Target: a volume per atom of 12.56 Å³ (tolerance 0.05 Å³) for CaSnO3 (R3m), adjusted through the pressure. Method: LDA, Quantum ESPRESSO. Calculations are available only at 0, 4, 8 and 16 GPa.

The search starts at 0 GPa, with a result of 12.89 Å³.

Because pressure lowers the volume per atom and the present value is too high, setting 4 GPa was taken next. It gave 12.56 Å³.

This meets the target: 4 GPa, with 12.56 Å³, after two runs.